Sheets that contain sulfur: selection by electron affinity

Search among 12 sheets that contain sulfur for an electron affinity of 4.75 eV (tolerance 0.05 eV). Each candidate run separately, PBEsol+D3(BJ) in GPAW. Geometry from a prior relaxation with PBE+D3(BJ).

From earlier calculations, band gap is already available for each candidate:

| candidate | form | band gap (eV) |
|---|---|---|
| ZnPS3 | 2 layers | 2.1 |
| Sb4Se3S3 | 2 layers | 0.3 |
| As2S3 | single layer | 2.2 |
| BiSbS3 | single layer | 0.7 |
| Bi2Sb2Te3S3 | single layer | 0.7 |
| SnSeS | single layer | 0.9 |
| Sb2S3 | single layer | 1.3 |
| Bi2Se2S | parallel, Se over Se | 0.7 |
| CaBiS2F | 2 layers | 0.4 |
| InS | parallel, S over In | 1.3 |
| Ga2SeS | 2 layers | 1.7 |
| GaIn3Se3S | single layer | 1.6 |

Among sheets that contain sulfur, those with a larger band gap have mostly had a smaller electron affinity in earlier results, so the search uses band gap as a guide. Run 1, Ga2SeS: electron affinity 4.05 eV. This is too low, so the next candidate has a smaller band gap: SnSeS, with 0.9 eV. It gives 5.13 eV. Above target. The next candidate, Sb2S3, has a larger band gap of 1.3 eV and returns 4.71 eV. This is the crystal sought. Search closed.